**A target electronic permittivity among crystals that contain caesium**

We want a crystal among 11 crystals that contain caesium whose electronic permittivity is 2.679 to within 0.050. Each candidate is calculated separately with PBE in Quantum ESPRESSO. Known band gaps from earlier calculations, one per candidate:

```
candidate         structure  band gap (eV)
CsLiI2                P-3m1            3.5
CsRbF2               P4/mmm            5.1
CsCaF3     cubic perovskite            6.9
Cs2HfF6               P-3m1            7.2
Cs3BrCl2              P-6m2            4.4
Cs2HfCl6              Fm-3m            4.2
Cs2Te          antifluorite            1.8
CsCl              rock salt            4.9
CsRbZrCl6             F-43m            3.6
CsRbSnBr6             F-43m            1.3
Cs2S           antifluorite            2.0
```

In earlier results on crystals that contain caesium, the electronic permittivity was mostly lower for those with a larger band gap. This trend guides the choice.

CsLiI2 is calculated first and gives 3.404. To bring the value down, the next choice has a larger band gap: CsCaF3, with 6.9 eV, giving 2.313. A straight line through the two latest results reaches the target at a band gap near 5.8 eV. CsRbF2 has the closest band gap of the remaining crystals, 5.1 eV, and yields 2.183. Contrary to what its band gap suggests, the value for CsRbF2 moved away from the target. Factors other than the band gap matter, and the search goes on. Since the value falls short of the target, we pick Cs2HfCl6, with a smaller band gap of 4.2 eV. Its result is 2.695. The result meets the target, so this crystal ends the search.